**Finding the share of Mg replaced by Ca at which MgSe (rock salt) reaches a target transverse speed of sound**

The goal is a transverse speed of sound of 3.172 km/s for MgSe (rock salt), within 0.010 km/s, by adjusting the share of Mg replaced by Ca. The runs below were done with r2SCAN in VASP. Only the following settings can be run: 0, 25, 50, 75 and 100 %.

A first run at 75 % comes out at 3.117 km/s. The result falls short of the target, but one point gives no direction. A run at 25 % gives 3.240 km/s. Fitting a straight line to the last two runs gives roughly 53 %. Taking the nearest available setting, 50 %, the result is 3.166 km/s. That falls within the tolerance around the target, which ends the search.

Here are all the runs described above, in the order they were made:

```
share replaced (%)  transverse speed of sound (km/s)
75                                             3.117
25                                             3.240
50                                             3.166
```